Task: find the biaxial strain in the (001) plane that gives TiSiGe (C2/m) a mean nearest-neighbour distance of 2.5332 Å, within 0.0008 Å. The answer comes from PET-OMat-S calculations done in UPET. The available settings are -1.2, 0, +1.2 and +2.4 %, and no others can be run.

A first run at 0 % gives 2.5281 Å. So far the result is too low. It is known that stretching a crystal usually moves its atoms apart. This points to +2.4 % as the next setting, which gives 2.5403 Å. By a linear estimate from the last two runs, the target lies at about +1.0 %. The next run uses the nearest setting, +1.2 %, and gives 2.5335 Å. This is within the tolerance. The search is complete.